### A search among crystals that contain antimony for a wanted value of minimum direct gap

The aim was to find, among 13 crystals that contain antimony, a crystal whose minimum direct gap is 0.832 eV to within 0.050 eV. Each candidate was calculated separately using r2SCAN0 in VASP 6.6.1. Before these calculations, the structures were relaxed with a different method, r2SCAN. For guidance, the table gives the known mean atomic mass of every candidate.

| candidate | structure | mean atomic mass (u) |
|---|---|---|
| AlGa2Sb3 | P3m1 | 88.62 |
| Al5Sb2As2P | R3m | 55.92 |
| AlGaInSb3 | P3m1 | 96.13 |
| Al4SbP3 | Amm2 | 40.33 |
| GaSbTeS2 | Imm2 | 76.64 |
| Al2In4SbP5 | Cm | 65.82 |
| Al2GaInSb4 | P-4m2 | 90.69 |
| In5Sb3As2 | Imm2 | 108.92 |
| AlGa2Sb3 | I-4m2 | 88.62 |
| BaSbH | R3m | 86.70 |
| Ga5Sb2As2P | R3m | 77.30 |
| Al6Sb2AsP3 | P3m1 | 47.77 |
| Al4SbAs2P | P-42m | 51.31 |

For crystals that contain antimony, previous results indicate that the mean atomic mass and the minimum direct gap tend to move in opposite directions: where the mean atomic mass is higher, the minimum direct gap is mostly smaller. This informs the order of candidates.

The calculation for AlGa2Sb3 (P3m1), the first candidate, gives 1.738 eV.

Since the result is above the target, I chose a crystal with a higher mean atomic mass, namely In5Sb3As2 (108.92 u), which gave 0.820 eV.

This crystal is accordingly the one that was being looked for, and no further candidates need to be examined.